### Target basal-plane lattice thermal conductivity at 300 K of GaAlN2 (P3m1) reached through the biaxial strain in the (0001) plane

Calculations with PBEsol in VASP are used to find the biaxial strain in the (0001) plane at which GaAlN2 (P3m1) has a basal-plane lattice thermal conductivity at 300 K of 134.1 W/(m K), to within 3.0 W/(m K). No settings other than 0, +1, +2 and +3 % were considered in the runs.

A first run at 0 % gives 199.9 W/(m K). Since the value at the extreme setting was already too high, the search is limited to the settings on one side. +1 % is tried next and gives 178.4 W/(m K). From the last two runs, a straight line suggests about +3.1 %. The closest setting available is +3 %, which yields 134.8 W/(m K). The target is thus met within the tolerance after three runs.

All runs described above are listed below in the order in which they were made.

```
strain (%)  basal-plane lattice thermal conductivity at 300 K (W/(m K))
0                                                                 199.9
1                                                                 178.4
3                                                                 134.8
```